At which biaxial strain in the (100) plane does the volume per atom of HfPtSe4 (P2/m) come to 23.07 Å³, give or take 0.07 Å³? We answer this with PBE+D3(BJ) runs in GPAW. The available settings are limited to -3, -1.5, 0, +1.5 and +3 %, and the answer must be sought among these.

At 0 % the first run comes out at 22.39 Å³.

+1.5 % is the next setting to try, since the current value is too low and stretching a crystal usually gives it more volume. It comes out at 22.72 Å³.

Drawing a straight line through the last two points puts the target near +3.1 %. So next is +3 %: 23.03 Å³.

Close enough to 23.07 Å³, so we're done.